### Finding the biaxial strain in the (010) plane that gives AlSbCl6 (C2/m) a wanted volume per atom

The aim is to find the biaxial strain in the (010) plane at which AlSbCl6 (C2/m) has a volume per atom of 32.04 Å³, to within 0.03 Å³. Runs are made with HSE06+D3 in VASP 6.6.1. Possible runs are restricted to the settings -1, -0.5, 0, +0.5 and +1 %.

At 0 % the result is 32.27 Å³. Current value: too high. Because stretching a crystal usually gives it more volume, the search moves toward −0.5 %. Result: 32.02 Å³. With this, the target 32.04 Å³ is met within the tolerance. The search is complete.